Locating a target maximum zone-centre vibration frequency for NaCoO2 (R-3m) by varying the share of Co replaced by In

The question is at which share of Co replaced by In the maximum zone-centre vibration frequency of NaCoO2 (R-3m) reaches 471 cm⁻¹, to within 5 cm⁻¹. Calculations with VASP at the PBEsol level are used to answer it. Calculations are, however, available only at 0, 33.3, 66.7 and 100 %, so the answer must be drawn from these settings alone.

The first run, at 33.3 %, gives 561 cm⁻¹.

To learn how the value responds, a second calculation is carried out at 100 %, the first having come out too high. It yields 474 cm⁻¹.

The target of 471 cm⁻¹ is thereby met to within the tolerance, and the search stops here.